Here is our question. At which strain along [110] under uniaxial stress does the uniaxial stress of Ba2ZrTiO6 (P4/mmm) reach −4.0 GPa, within 0.4 GPa? We answer it with PBEsol calculations in VASP. Keep in mind that only a few settings are available. They are -1.6, -0.8, +0.8 and +1.6 %.

The first run is at −0.8 %. It gives −2.1 GPa. The current value is too high. Here the physics helps, since more stretching needs more tensile stress. The next setting is therefore −1.6 %. It gives −4.2 GPa. The result is close enough to the target of −4.0 GPa. We can stop the search now.